Which of 11 crystals that contain oxygen has a degree of spin polarisation near the Fermi level of 66 %, within 4 %? To find out, we calculate the degree of spin polarisation near the Fermi level with LDA in the unnamed plane-wave code, one candidate at a time. Previous calculations provide a starting point: the mean nearest-neighbour distance of each candidate, shown here.

| candidate | structure | mean nearest-neighbour distance (Å) |
|---|---|---|
| ScTiO3 | R-3c | 1.98 |
| SrGdCuO4 | I4mm | 2.03 |
| HfVO4 | P-4m2 | 1.96 |
| CdNiO2 | P3m1 | 1.95 |
| BaCaRu2O6 | Imm2 | 2.05 |
| Sr2RuPbO6 | P4/mmm | 2.14 |
| La2TiMnO6 | Fm-3m | 2.05 |
| BaFeO3 | cubic perovskite | 2.08 |
| Sr2CaRuO6 | I4/m | 2.05 |
| BaRu2PbO6 | Imm2 | 2.08 |
| TiGaO3 | R3c | 1.92 |

The choice is guided by a pattern seen earlier in crystals that contain oxygen. Those whose mean nearest-neighbour distance is larger mostly have a lower degree of spin polarisation near the Fermi level.

BaCaRu2O6 goes first, and its degree of spin polarisation near the Fermi level comes out at 10 %.

Since the value falls short, we look for a smaller mean nearest-neighbour distance and choose CdNiO2, with 1.95 Å. Its result is 65 %.

So this is the crystal we set out to find, and it took two runs to get there.